## Zr3HfC4 (Pm-3m): finding the biaxial strain in the (110) plane that gives the wanted strain normal to the plane

Here we look for a biaxial strain in the (110) plane that brings the strain normal to the plane of Zr3HfC4 (Pm-3m) to -1.2 %. The tolerance is 0.1 %. The runs use PET-OMat-S in UPET 0.3.1. Keep the available settings in mind. They are -2.4, -1.2, +1.2 and +2.4 %, and nothing in between.

The first try is at -2.4 %, and it gives 1.3 %. The last value was too high. Since a crystal that is stretched in a plane usually gets thinner across it, the right move is toward -1.2 %. The result there is 0.7 %. A straight line through the last two points meets the target at roughly +2.6 %. So we try +2.4 % next. The result is -1.2 %. That is within the tolerance, so the search stops here.